This section describes a search over 12 crystals that contain lanthanum. The target is a volume per atom of 16.189 Å³, with a tolerance of 0.500 Å³, and each volume per atom is computed with r2SCAN in the unnamed plane-wave code, one candidate at a time. Below are the candidates together with their known mean atomic mass.

```
candidate	structure	mean atomic mass (u)
LaIrP	I4_1md	121
LaTaSe4	Cmc2_1	106
Na2La2Zr3O10	I4/mmm	45
LaNdS2	P4/mmm	87
LaLuNb2S8	I-4	63
CsLaHf2O6	Amm2	72
LaAl2FeO6	I-42m	34
Sr2LaNbO6	Fm-3m	50
KLaHf2S6	P4/mmm	73
LaSe	rock salt	109
La3Eu3Ga2O10	Fmm2	65
La2Ga5In5Co	I-4m2	97
```

Among crystals that contain lanthanum, a higher mean atomic mass mostly goes with a larger volume per atom, according to earlier results. This guided which candidate to try next.

First we calculate LaNdS2 and obtain 24.920 Å³. To bring the value down, we take Sr2LaNbO6, which has a lower mean atomic mass (50 u). This gives 15.936 Å³. This is within the tolerance of the target value, so this crystal is the one we wanted and no further candidates need to be checked.